Finding the biaxial strain in the (0001) plane at which MgZn4CuO6 (P3m1) reaches a set density

Question: which biaxial strain in the (0001) plane gives MgZn4CuO6 (P3m1) a density of 5.10 g/cm³, within 0.01 g/cm³? It is answered by runs with MACE-MPA-0 in MACE 0.3.16. At settings other than -3, -1.5, 0, +1.5 and +3 %, no runs are possible.

At 0 %, the first run gives 5.02 g/cm³. Known from physics: stretching a crystal usually lowers its density. With the current value too low, the search moves to -1.5 % and obtains 5.10 g/cm³. That result is close enough to the target of 5.10 g/cm³, and the search stops after two runs.